Calculations with PET-OMat-S in UPET 0.3.1 tell us at which biaxial strain in the (010) plane the volume per atom of TaNbAsP (Imm2) equals 17.16 Å³ within 0.05 Å³. The available runs use -3, -1.5, 0, +1.5 and +3 %, and nothing lies in between.

The first run, at 0 %, gives 16.90 Å³. So far the value is too low. We know that stretching a crystal usually gives it more volume. This points to +1.5 % as the next setting, and it yields 17.17 Å³. With 17.17 Å³ at +1.5 %, the result lies close enough to 17.16 Å³, and the search ends after two runs. An interpolation between the runs places exactly 17.16 Å³ at about +1.44 %.